This search varies the strain along [11-20] under uniaxial stress for Al3Ga2In3N8 (P3m1). The target is a volume per atom of 12.92 Å³, give or take 0.01 Å³. The calculations use PBE in VASP. Runs are possible only at -2.4, -1.2, 0, +1.2 and +2.4 %.

A run at 0 % comes first. It gives 12.89 Å³.

The current value is too low. The next setting follows from physics, because stretching a crystal usually gives it more volume. We choose +2.4 %. It yields 13.03 Å³.

Since the target falls between the results at 0 % and +2.4 %, +1.2 % comes next. There the value is 12.96 Å³.

The search ends without a match. Settings 0 % and +1.2 % are neighbours, and 12.92 Å³ falls between their results. Neither lies within the tolerance. Closest is 0 %, which gives 12.89 Å³. Interpolating between the two results gives about +0.5 %.